The task is to locate the biaxial strain in the (001) plane at which Al2GaBP4 (Pm) reaches an in-plane stress of -1.22 GPa, with a tolerance of 0.20 GPa. Calculations were done with MACE-MPA-0 in MACE. Runs are available only at -2, -1, +1 and +2 %.

The first run, at -2 %, gives -2.37 GPa. The value so far is too low. Since more stretching needs more tensile stress, the next run moves to -1 %, which gives -1.19 GPa. That is within tolerance of the target, so the search stops here. Between the runs, interpolation puts exactly -1.22 GPa at about -1.03 %.